The mean nearest-neighbour distance of Al2InAs2P (I-4m2) as a function of biaxial strain in the (001) plane

Problem: determine the biaxial strain in the (001) plane that gives Al2InAs2P (I-4m2) a mean nearest-neighbour distance of 2.474 Å ± 0.001 Å. Method: PET-OMat-S, as run in UPET 0.3.1. Runs can be carried out at -0.75, 0, +0.75 and +1.5 %, and at no other setting.

A first calculation at 0 % gives 2.480 Å.

The current value is too high, and stretching a crystal usually moves its atoms apart. Accordingly, −0.75 % is chosen next. It gives 2.474 Å. Since this value is within the tolerance, no further run is needed. In total, the search took two runs.